At which biaxial strain in the (001) plane does the volume per atom of Al2CoCu (Cmme) come to 12.4 Å³, within 0.1 Å³? This is determined with PET-OMAD-S in UPET 0.3.1. No settings other than -1.5, 0, +1.5 and +3 % were considered in the runs.

The search is started at 0 %, which gives 12.1 Å³. So far the value is too low. +1.5 % is tried next, since stretching a crystal usually gives it more volume. It gives 12.4 Å³. With this, the tolerance is satisfied. In total, two runs were made.